For ZnS (zinc blende), we search for the share of Zn replaced by Mg that brings the shear modulus to 30 GPa, within 1 GPa. Each run uses PET-OMAD-S in UPET 0.3.1. Only the settings 0, 25, 50, 75 and 100 % are available for a run, and the search stays within them.

A first run at 0 % returns 33 GPa.

The search starts at the end of the available range, but the value there is too high. As a result, every remaining candidate lies on one side, and 25 % comes next. It yields 28 GPa.

Neither 0 % nor 25 % reaches the target within the tolerance, although their results lie on either side of 30 GPa, and no setting exists between them. The search therefore reports 25 %, the closer of the two, with 28 GPa. Connecting the two results by a straight line gives about 15 % for the target.